A density of states near the Fermi level of 0.95 states/eV per atom, within 0.01 states/eV per atom, is sought among 8 crystals of space group P4/mmm that contain nitrogen. Candidates are calculated one after another with TPSS in VASP. Before the calculations, all structures were relaxed with PBE.

The table lists the candidates with their known mean atomic mass.

```
candidate  mean atomic mass (u)
Ta2SiN                      101
Nb2SiN                       57
Mn6Hg2CN                     76
Mn6Co2CN                     47
W2SiN                       102
Mo2SiN                       58
Mg2Mn6CN                     40
V2SiN                        36
```

The search was guided by earlier results for crystals of space group P4/mmm that contain nitrogen. In these, the density of states near the Fermi level is mostly lower where the mean atomic mass is higher.

The first candidate is Mn6Co2CN. Its density of states near the Fermi level is 0.70 states/eV per atom.

The result is too low. The next crystal, V2SiN, has a lower mean atomic mass of 36 u. It yields 0.95 states/eV per atom.

This is the crystal that was looked for. No further crystals were checked.